Matching a target effective electron mass among crystals of space group R-3m that contain nitrogen

The question is which of the 8 crystals of space group R-3m that contain nitrogen reaches an effective electron mass of 0.47 mₑ within 0.01 mₑ. Each candidate gets its own calculation with PBEsol in SIESTA.

The candidates and their minimum direct gaps from earlier calculations are listed in the table.

```
candidate  minimum direct gap (eV)
Y6ScInN8                     0.784
Zr3Sn3N8                     1.729
Li9P2N                       1.371
MgGeN2                       2.535
NaN3                         4.230
NaTaN2                       1.851
Zr3Ge3N8                     1.415
Sc3InN4                      1.594
```

The candidates are crystals of space group R-3m that contain nitrogen. In earlier results for such crystals, a larger minimum direct gap mostly went with a larger effective electron mass. This rule guides the search.

The search starts with Y6ScInN8. The result is 0.26 mₑ. The result is below the target, so a crystal with a larger minimum direct gap comes next. This is Zr3Ge3N8, with 1.415 eV. Its result is 0.53 mₑ. A straight line through the last two results puts the target at a minimum direct gap of about 1.275 eV. Of the candidates left, Li9P2N is closest, at 1.371 eV. It gives 0.37 mₑ. The search ends without a match. The results so far and the rule behind the search put the wanted minimum direct gap between 1.371 eV and 1.415 eV. No untried candidate falls in that range. The closest result was for Zr3Ge3N8, at 0.53 mₑ.